Finding the pressure that gives GeBi4Te7 (P-3m1) a set minimum direct gap

The task was to find the pressure that brought the minimum direct gap of GeBi4Te7 (P-3m1) to 0.30 eV, within 0.01 eV. Calculations were done with rev-vdW-DF2 in VASP. Runs were possible only at 0, 1, 2, 3 and 4 GPa.

At 0 GPa, the first result was 0.39 eV.

With the first run at one end of the range and its value too high, the remaining settings all lay on one side. We ran 1 GPa next and obtained 0.35 eV.

Following a straight line through the previous two runs to about 2.2 GPa, we ran at the nearest setting, 2 GPa, and obtained 0.33 eV.

The last step went the right way but not far enough, so the next run was at 4 GPa. It gave 0.30 eV.

This met the target of 0.30 eV within the tolerance after four runs in total.